Search over share of Al replaced by Ga for a chosen density of BaCaAl8 (Cmmm)

Goal: find the share of Al replaced by Ga that brings the density of BaCaAl8 (Cmmm) to 5.49 g/cm³, give or take 0.10 g/cm³. Method: MACE-MPA-0, code: MACE 0.3.16. Runs are possible only at 0, 12.5, 50, 75 and 100 %.

The first run, at 12.5 %, gives 3.23 g/cm³. Too low, but one point says nothing about the direction. A second run at 0 % gives 2.91 g/cm³. Since the last step took us further off, the next setting is 75 %, on the opposite side. It yields 4.93 g/cm³. Fitting a straight line to the last two runs gives an estimate of about 96 %. We take 100 %, as close as we can get, and obtain 5.50 g/cm³. This is within the tolerance, and the search is complete after four runs.